To find at which share of Te replaced by Se the lattice parameter c of GeTe (R-3m) comes to 24.242 Å, within 0.040 Å, we ran calculations with rVV10 in the unnamed plane-wave code. The available settings are limited to 0, 25, 50, 75 and 100 %, and no runs are possible between or beyond them.

We start at 100 %, which gives 23.539 Å. The starting setting sat at the edge of what is available, and the value it produced is too low. That leaves only settings on one side. Running 75 % next gives 23.968 Å. From the last two runs, a linear estimate places the target near 59 %. The run at 50 %, the nearest available setting, gives 24.253 Å. The value falls within the tolerance of the target, which completes the search in three runs.